This search looks for the biaxial strain in the (010) plane that gives HfO2 (P2_1/c) an effective electron mass of 1.17 mₑ. The tolerance is 0.02 mₑ. Each run uses WC in SIESTA 5.4.2. The structures used here come from an earlier relaxation with PBE. Only -4.5, -3, -1.5 and 0 % can be used. Other settings are not available for runs.

The opening run uses 0 %. It yields 1.43 mₑ. The first run used the setting at one end of the range. Its value was too high. Only settings on one side remain. The next run uses -3 %. It gives 1.07 mₑ. A linear estimate from the last two runs points to about -2.2 %. The closest setting that can be used is -1.5 %. The result there is 1.16 mₑ. This is within the tolerance. The search ends.